Which of 11 crystals of space group Cm that contain phosphorus has a Young's modulus of 72.1 GPa, within 2.0 GPa? We compute the Young's modulus one candidate at a time with PET-OMAD-S in UPET. The formation energy of each candidate is known from earlier calculations and listed below.

| candidate | formation energy (eV/atom) |
|---|---|
| In4Sb3P | -0.0720 |
| Al3Ga2As2P3 | -0.4496 |
| In6SbP5 | -0.1598 |
| Al2GaSb2P | -0.2227 |
| Al4Ga4P7N | -0.4493 |
| Ba3Pd6SbAs2P3 | -0.7709 |
| Ga6As4PN | -0.2485 |
| Ga5InAs3P3 | -0.3080 |
| Al5Ga2As6P | -0.4127 |
| B4PN3 | -0.6678 |
| Al3Ga3Sb2P4 | -0.3371 |

Among crystals of space group Cm that contain phosphorus, a higher formation energy has mostly gone with a lower Young's modulus in earlier results. The choice follows this.

The first candidate is In4Sb3P, with a Young's modulus of 51.0 GPa. Below the target, hence In6SbP5 next, whose formation energy of -0.1598 eV/atom is lower. Result: 71.3 GPa. That is within tolerance. This crystal is the one looked for, and the search ends.